Using PET-OMAD-S in UPET 0.3.1, we go through 13 crystals of space group Amm2 one by one, looking for a Young's modulus of 271.10 GPa within 9.00 GPa. For each candidate, the mean nearest-neighbour distance from earlier calculations is as follows.

```
candidate     mean nearest-neighbour distance (Å)
HfTiSi4                                    2.5231
TiVB2                                      2.0311
K4Ag2AsP                                   2.8982
MoPN3                                      1.7097
Ti2Pd3MoGe3                                2.5270
Y2Al2SiGe                                  2.7369
TaNbAl6                                    2.7010
Lu3InPt3Sn2                                2.8145
La2Al4Cu3Ag3                               2.6816
Y2GaSn2Bi                                  3.0093
Sr2Zn5Pt5                                  2.6446
Zn4Te3Se                                   2.5389
Ti2Pd3WGe3                                 2.5227
```

Earlier results for crystals of space group Amm2 show that those with a larger mean nearest-neighbour distance mostly have a lower Young's modulus, which helps choose where to look next. We start with K4Ag2AsP, which gives a Young's modulus of 31.94 GPa. That is too low, so a crystal with a smaller mean nearest-neighbour distance is next: TiVB2, whose mean nearest-neighbour distance is 2.0311 Å. It gives 435.27 GPa. A linear estimate based on the last two results gives a mean nearest-neighbour distance of roughly 2.3840 Å. Among those left, Ti2Pd3WGe3 is closest at 2.5227 Å. Its result is 163.40 GPa. No candidate left to try has a mean nearest-neighbour distance between 2.0311 Å and 2.5227 Å, which is where the results so far and the search rule place the wanted crystal. The search therefore ends without finding it. For reference, the closest value was 163.40 GPa, for Ti2Pd3WGe3.